**Search over strain along [111] under uniaxial stress for a chosen band gap of Ba2ZrPbO6 (Fm-3m)**

Which strain along [111] under uniaxial stress gives Ba2ZrPbO6 (Fm-3m) a band gap of 2.392 eV, within 0.004 eV? Each run is a PBEsol calculation in the unnamed code. Only the settings -1, -0.5, 0, +0.5 and +1 % are open for runs.

Initial setting 0 % gives 2.363 eV. Too low. One run does not show which way to go, so a second run is made at +1 %: 2.309 eV. Drawing a straight line through the last two results gives about -0.54 %. -0.5 % is the nearest setting and yields 2.378 eV. A straight line through the last two runs reaches the target at about -0.80 %. Nearest available setting: -1 %, giving 2.392 eV. This is within the tolerance, so the search ends.

The table gives every run in the order it was carried out.

```
strain (%)  band gap (eV)
0                   2.363
1                   2.309
-0.5                2.378
-1                  2.392
```